**The effective electron mass of crystals of space group P3m1 and a search for a chosen value**

The question here was which of the 9 crystals of space group P3m1 reaches an effective electron mass of 0.296 mₑ to within 0.030 mₑ. I used PBE in VASP and calculated the candidates one after the other. Earlier calculations give the minimum direct gap for every candidate. I list them below.

```
candidate	minimum direct gap (eV)
Na3BiSbCl9	2.785
CaZn3Cd2O6	0.471
Be2Hg2SeS3	0.455
Ba2TeO	1.336
NaLiAl2S4	0.314
ScAlAs2	1.642
Al7GaN8	3.364
Cd3Pb3Te4Se2	0.597
ZrCdSeC	1.122
```

I chose the next candidate based on earlier results for crystals of space group P3m1, where a larger minimum direct gap usually comes with a larger effective electron mass.

I began the search with ScAlAs2 and obtained 0.743 mₑ.

The value was too high. I therefore picked ZrCdSeC, with a smaller minimum direct gap of 1.122 eV, and got 3.567 mₑ.

The result for ZrCdSeC moved away from the target, against the rule of thumb, so the minimum direct gap is clearly not all that matters. I continued the search anyway. To bring the result down, I went to NaLiAl2S4, which has a smaller minimum direct gap (0.314 eV). Its result was 0.285 mₑ.

This crystal matches the target of 0.296 mₑ within the tolerance, which ended my search.